Search for the biaxial strain in the (001) plane that yields a target density in WMo3Te2Se3S3 (Pm)

For WMo3Te2Se3S3 (Pm), the biaxial strain in the (001) plane yielding a density of 7.17 g/cm³ to within 0.03 g/cm³ is sought. PBE+D3(BJ) calculations with VASP 6.6.1 are used for this purpose. No settings other than 0, +1.5, +3 and +4.5 % were available for the calculations.

A value of 7.35 g/cm³ results from the initial calculation at 0 %.
+1.5 % was tried next, because the value so far was too high and stretching a crystal usually lowers its density. It gave 7.18 g/cm³.
The tolerance is therefore satisfied, and the search was completed after two runs.